**Matching a required substitution energy within point defects in crystals that contain ruthenium**

Among 11 point defects in crystals that contain ruthenium, we look for one whose substitution energy equals 0.753 eV within 0.070 eV. UPET 0.3.1 calculates the substitution energy at the PET-OMAD-S level for one candidate at a time. For each candidate, the change in volume per atom is known from earlier calculations and appears in the following table.

```
candidate   crystal structure                      defect  change in volume (%)
Al4CuRu                  R-3m  In-doped, cell of 24 atoms                   1.4
RuAs2                    Pnnm  Se-doped, cell of 24 atoms                   0.3
RuBiO3                    R3c  Cd-doped, cell of 30 atoms                  −0.7
AlRu                CsCl type  Ge-doped, cell of 32 atoms                   0.0
Sr2TiRuO6              P4/mmm  Ba-doped, cell of 40 atoms                   0.8
LaRu2Si2               I4/mmm  Pt-doped, cell of 25 atoms                   0.0
BaRu2As2               I4/mmm  Si-doped, cell of 25 atoms                  −0.7
Ti2TaNbRu4             P4/mmm  Bi-doped, cell of 32 atoms                   1.2
LaRu2P2                I4/mmm  Ba-doped, cell of 25 atoms                   2.7
YAlRu3Si                P-6m2  Sc-doped, cell of 36 atoms                  −0.6
RuSi                    P2_13  Sb-doped, cell of 32 atoms                   2.3
```

Earlier results for point defects in crystals that contain ruthenium show that a larger change in volume per atom mostly goes with a higher substitution energy. This guides the choice of the next candidate.

The search begins with Sc-doped YAlRu3Si. Its substitution energy comes out at 0.597 eV. Below target. Next comes Ge-doped AlRu, with a larger change in volume per atom (0.0 %), and the result is 0.238 eV. The value for Ge-doped AlRu goes the wrong way despite its change in volume per atom. The rule of thumb has limits, and the search carries on. To raise the value, we pick a crystal with a larger change in volume per atom, Ba-doped Sr2TiRuO6 at 0.8 %. It gives 0.256 eV. Too low. The next choice is In-doped Al4CuRu, with a larger change in volume per atom of 1.4 %, and it returns 0.708 eV. This crystal satisfies the target of 0.753 eV within the tolerance, and the search closes after four runs.